We look for the thickness of a hydrogen-capped film with (100) faces at which SiSn (Pmma) has an ionisation energy of 5.0 eV, within 0.1 eV, and run PBE calculations in VASP to find it. Runs exist only at the following settings: 4.2, 6.3, 8.4 and 10.5 Å.

At 8.4 Å, the first calculation yields 4.6 eV.
That is too low, and one run does not show which way to go, so a second run follows at 10.5 Å. It gives 4.5 eV.
We reverse the direction and run at 6.3 Å, which returns 4.7 eV.
We keep the direction and extend the step to 4.2 Å, which returns 5.0 eV.
This lies within the tolerance, so the search stops.